Finding the share of Cl replaced by Te that gives BeCl2 (Ibam) a chosen lattice parameter c

Which share of Cl replaced by Te gives BeCl2 (Ibam) a lattice parameter c of 5.3047 Å, within 0.0090 Å? Calculations with SevenNet-l3i5+D3(BJ), carried out in SevenNet, settle this. Runs can be carried out at 0, 5, 12.5 and 25 %, and at no other setting.

The first setting tried is 25 %. It gives 5.3682 Å.
The opening run, at an outermost setting, returned a value above the target. All remaining candidates lie on one side of it. The search continues with 12.5 %, which gives 5.2989 Å.
This lies within the tolerance of the target, and the search ends.
Interpolation between the calculated points gives about 13.55 % for a value of exactly 5.3047 Å.